At what biaxial strain in the (100) plane would the density of Hf2CoNi3Si4 (C222) reach 8.71 g/cm³, within 0.01 g/cm³? Calculations with SevenNet-l3i5 in SevenNet were used to find out. Only a fixed set of settings was available for the simulations: -2.25, -1.5, -0.75 and 0 %.

A first calculation at -0.75 % yielded 8.66 g/cm³. The value so far was too low. Since stretching a crystal usually lowers its density, the next run used -1.5 %, which gave 8.71 g/cm³. This matched 8.71 g/cm³ closely enough, and the search was complete.